Na2BrCl (P4/mmm): adjusting thickness of a film with (110) faces to reach a required band gap

At which thickness of a film with (110) faces does the band gap of Na2BrCl (P4/mmm) reach 4.622 eV, within 0.007 eV? This is answered by calculations with PBEsol in GPAW 26.7.0. Calculations are available only at the following settings: 5.8, 8.7, 11.5 and 14.4 Å.

Starting at 11.5 Å, the calculation gives 4.606 eV. The result falls short of the target, but from one run alone the direction of change is unknown. A second run at 14.4 Å gives 4.577 eV.

The step was in the wrong direction. We go to the other side, to 8.7 Å, and obtain 4.623 eV. The result lies within the tolerance of the target value, and the search stops after three runs.

The following table gives the runs in the sequence in which they were carried out.

```
thickness (Å)  band gap (eV)
11.5                   4.606
14.4                   4.577
8.7                    4.623
```